Using TASK in GPAW 26.7.0, we calculated the band gap of one candidate at a time, looking among 12 crystals that contain sulfur for a value of 2.576 eV within 0.070 eV. We took the crystal structures as previously relaxed with r2SCAN+D3(BJ).

Before any runs were made, the mean atomic mass of every candidate was available, and the table listed it.

\begin{tabular}{lr}
\hline
candidate & mean atomic mass (u) \\
\hline
GeS2 (P4\_2/nmc) & 45.58 \\
ZrHf2Se3S3 (P3m1) & 86.81 \\
WS2 (P6\_3/mmc) & 82.65 \\
WSeS (P-3m1) & 98.29 \\
GeSnSe3S (P3m1) & 76.72 \\
PtSnS4 (P2/m) & 73.67 \\
WSeS (P-6m2) & 98.29 \\
GaS (R3m) & 50.89 \\
WMo3Se2S6 (Cm) & 68.50 \\
SiGeS4 (I4\_1/a) & 38.16 \\
ZrSeS (P2/m) & 67.42 \\
SiS2 (P4\_2/nmc) & 30.74 \\
\hline
\end{tabular}

Earlier data on crystals that contain sulfur showed a higher mean atomic mass mostly paired with a smaller band gap. The next candidate was chosen with this in mind.

The search started with ZrHf2Se3S3. Its band gap was 0.912 eV.

Since the value was below the target, the search moved to a lower mean atomic mass with SiGeS4, at 38.16 u, which gave 1.949 eV.

The last value fell short of the target, so SiS2, with its lower mean atomic mass of 30.74 u, was calculated next, giving 2.546 eV.

This crystal met the target within the tolerance, and the search ended after three runs.